Sought: one of 10 films that contain phosphorus with a work function of 4.95 eV, within 0.01 eV. Candidates are calculated one at a time with PBEsol in GPAW.

Values of the mean nearest-neighbour distance, taken from earlier calculations, are listed for all candidates.

| candidate | crystal structure | film | mean nearest-neighbour distance (Å) |
|---|---|---|---|
| WP2(010) | Cmc2_1 | 22.3 Å | 2.27 |
| WP(110) | I4_1md | 5.7 Å | 2.38 |
| InSb2P3(11-20) | P-6m2 | 9.2 Å | 2.50 |
| V3AsP2(10-10) | – | 8 Å, As at the surface | 2.34 |
| Ta2AsP(010) | Imm2 | 6.8 Å | 2.50 |
| Mo2AsP(100) | Pmn2_1 | 6.5 Å | 2.39 |
| TaNbAsP(010) | Cm | 5.1 Å | 2.47 |
| CsMnP(100) | P4/nmm | 5.7 Å | 2.62 |
| MoP(11-20) | WC type | 6.4 Å | 2.39 |
| As3P(10-11) | R-3m | 10.8 Å | 2.40 |

Among films that contain phosphorus, those with a larger mean nearest-neighbour distance have mostly had a smaller work function in earlier results, and the search uses this.

First candidate: As3P(10-11). Its work function comes out as 4.55 eV.

The result lies below the target, so V3AsP2(10-10) is tried next, as its mean nearest-neighbour distance is smaller (2.34 Å). It gives 4.81 eV.

The last two results, joined by a straight line, suggest a mean nearest-neighbour distance of about 2.31 Å. The nearest candidate still available is WP2(010) at 2.27 Å. It gives 4.95 eV.

That is close enough to the target, and this crystal is the one looked for.